Among 14 films that contain oxygen, I searched for one with an ionisation energy of 5.6 eV, within 0.2 eV. The calculations used r2SCAN in the unnamed plane-wave code, one candidate per run. Here is the mean nearest-neighbour distance of each candidate, taken from earlier calculations.

| candidate | crystal structure | film | mean nearest-neighbour distance (Å) |
|---|---|---|---|
| Ga2O3(100) | Pbcn | 3.7 Å | 1.895 |
| ZnCdO2(11-20) | P3m1 | 16.8 Å | 1.997 |
| LaTaO4(010) | P2/c | 11.3 Å | 1.980 |
| TaGaO4(001) | P2/c | 7.4 Å | 1.895 |
| MgZn3Cd2O6(10-10) | P31m | 10.2 Å | 1.963 |
| TiSiO4(100) | Cmmm | 12.6 Å | 1.775 |
| NiMoO4(110) | Cmcm | 9.4 Å | 1.786 |
| CaO2(010) | C2/c | 7.1 Å | 1.750 |
| SrZrTiPbO6(100) | I-4 | 5.7 Å | 1.982 |
| HfNbO4(010) | Pmmn | 7.2 Å | 1.998 |
| GeO2(101) | P4_12_12 | 8.2 Å | 1.754 |
| Ti3Pb2O8(110) | C2/m | 10.6 Å | 1.938 |
| Sr2TiO4(100) | I4/mmm | 9.7 Å | 2.093 |
| ThGeO4(001) | I4_1/a | 11.5 Å | 1.864 |

Earlier results for films that contain oxygen show that those with a larger mean nearest-neighbour distance mostly have a lower ionisation energy. I used that to choose among the candidates.

TiSiO4(100) came first. Its ionisation energy is 7.9 eV.

The result is above the target. I moved to a crystal with a larger mean nearest-neighbour distance, Ti3Pb2O8(110) with 1.938 Å. It comes out at 5.7 eV.

This is the one. The search among the crystals stops here.